To find a crystal among 8 crystals that contain hafnium with a formation energy of -2.41 eV/atom (within 0.10 eV/atom), candidates were calculated one after another at the PBE level using Quantum ESPRESSO 7.5.

For every candidate, the mean atomic mass was available beforehand and is given below.

```
candidate,structure,mean atomic mass (u)
HfNb3C4,Pm-3m,63.2
HfFeCu6Sb4,I4mm,91.9
SrCaHfBiO6,F-43m,61.1
ZrHfTiGeO8,I-4,43.2
ZrHf3N4,I4/mmm,85.3
Hf2GeO6,C222,58.4
HfTiV2Zn12,I4/mmm,69.6
ZrHf3Nb2N6,P3m1,74.7
```

The choice among the candidates is guided by earlier results for crystals that contain hafnium, in which a higher mean atomic mass mostly came with a higher formation energy.

A first calculation for HfFeCu6Sb4 gives 0.06 eV/atom. The value lies above the target, and the next candidate, Hf2GeO6, has a lower mean atomic mass of 58.4 u. It yields -2.72 eV/atom. A linear estimate from the last two results places the target near a mean atomic mass of 62.1 u. The closest remaining candidate is SrCaHfBiO6, with 61.1 u. It gives -2.34 eV/atom. With -2.34 eV/atom, SrCaHfBiO6 meets the target of -2.41 eV/atom, after three runs.